This search looks for the biaxial strain in the (10-10) plane that gives SrAuBi (P6_3/mmc) a volume per atom of 30.98 Å³, within 0.04 Å³. All runs use PBE in GPAW. Calculations can be done for -1, -0.5, 0, +0.5 and +1 % and for no other settings.

At 0 %, the first calculation gives 30.81 Å³. The value so far is too low. It is known that stretching a crystal usually gives it more volume. So the next setting is +0.5 %. It gives 31.01 Å³. Target met: +0.5 % gives 31.01 Å³. Runs made: two runs.